At which biaxial strain in the (001) plane does the density of Li2AlNiO4 (C2/m) come to 3.941 g/cm³, within 0.009 g/cm³? This is determined below with SevenNet-l3i5 in SevenNet 0.13.0. The settings considered here are restricted to -1.5, -0.75, 0, +0.75 and +1.5 %.

At 0 %, a value of 4.024 g/cm³ is obtained. It is known that stretching a crystal usually lowers its density. With the current value too high, the calculation was therefore repeated at +0.75 %, which yielded 3.981 g/cm³.

A linear estimate from the last two runs places the target near +1.45 %. The closest setting available is +1.5 %, and it yields 3.940 g/cm³. The target is thus reached within the tolerance, and the search was completed after three runs.

The calculations are summarised below in the order of their execution.

| strain (%) | density (g/cm³) |
|---|---|
| 0 | 4.024 |
| 0.75 | 3.981 |
| 1.5 | 3.940 |